In this example, the question is at which biaxial strain in the (110) plane the density of BaCaTi2O6 (P4/mmm) reaches 5.22 g/cm³, within 0.02 g/cm³. To answer it, we run calculations with rigid-ion Morse in LAMMPS. Before you choose, check which settings are available. The calculations exist only for -2.4, -1.2, 0, +1.2 and +2.4 %.

At 0 %, the first run comes out at 5.06 g/cm³. So far the value is too low. Since stretching a crystal usually lowers its density, the next setting should lie on the side this points to, so we try -1.2 %. It gives 5.15 g/cm³.

Next, we draw a straight line through the last two points. It meets the target near -2.1 %, so we run at -2.4 %, the closest setting, and get 5.23 g/cm³. That is within the tolerance of the target, so the search is finished.